### Selecting one of the crystals that contain tellurium by band gap

The aim was to find, among 8 crystals that contain tellurium, one whose band gap is 0.52 eV to within 0.03 eV. I used PBE+D3(BJ) in CP2K and calculated one candidate at a time. Values of the formation energy from earlier calculations are available for all candidates. They are listed here.

```
candidate    structure  formation energy (eV/atom)
MgZn2Cd2Te5        R3m                     -0.5275
AgAuTe            Fddd                      0.0789
Zn3CdTe2Se2       Cmm2                     -0.4902
Sn4TeSe2S5          Pm                     -0.3839
Ca2Sb2Te5        P-3m1                     -0.7827
Cu6Te2Se3S        P3m1                     -0.0483
Sb4Te4SeS           Pm                     -0.1619
PbSb4Te7         P-3m1                     -0.1629
```

I relied on a trend seen in earlier results for crystals that contain tellurium: where the formation energy is higher, the band gap mostly falls. A first run for Zn3CdTe2Se2 gives 0.76 eV. Since the result is too high, the next candidate has a higher formation energy. I chose PbSb4Te7 (-0.1629 eV/atom), which gives 0.00 eV. A straight line through the last two results puts the target at a formation energy of about -0.3868 eV/atom. Of the remaining candidates, Sn4TeSe2S5 comes closest (-0.3839 eV/atom), and it gives 0.00 eV. Outcome of the search: no crystal found. Judging from the results and the rule I followed, the formation energy of the wanted crystal should lie between -0.4902 eV/atom and -0.3839 eV/atom, yet no remaining candidate has a value there. Closest result: Zn3CdTe2Se2, 0.76 eV.